For GeSnTe2 (R-3m), the aim is a density of 6.13 g/cm³ within 0.02 g/cm³, reached by varying the biaxial strain in the (11-20) plane. The runs use PBEsol in CP2K 2026.2. Runs can be carried out at -2, -1, 0, +1 and +2 %, and at no other setting.

The opening run is made at +1 % and gives 6.16 g/cm³.

The value obtained so far is too high. Since stretching a crystal usually lowers its density, the next run uses +2 %, which gives 6.08 g/cm³. Between the neighbouring settings +1 % and +2 % the result passes the target of 6.13 g/cm³, yet neither value is within the tolerance. The best available approximation is +1 %, which gives 6.16 g/cm³. Linear interpolation places the target at roughly +1.4 %.